Which biaxial strain in the (001) plane gives CaCrO4 (I4_1/amd) a density of 2.964 g/cm³, to within 0.007 g/cm³? Runs with revPBE in SIESTA settle the question. Only the settings -1.5, -0.75, 0, +0.75 and +1.5 % are available for runs.

Run one uses 0 % and returns 2.933 g/cm³.

The current value is too low. From physics we know that stretching a crystal usually lowers its density, so -1.5 % is the sensible next choice. It yields 2.999 g/cm³.

A linear estimate from the last two runs points to about -0.70 %. You take the closest setting, -0.75 %, and get 2.966 g/cm³.

The value is within the tolerance, and the search ends after three runs.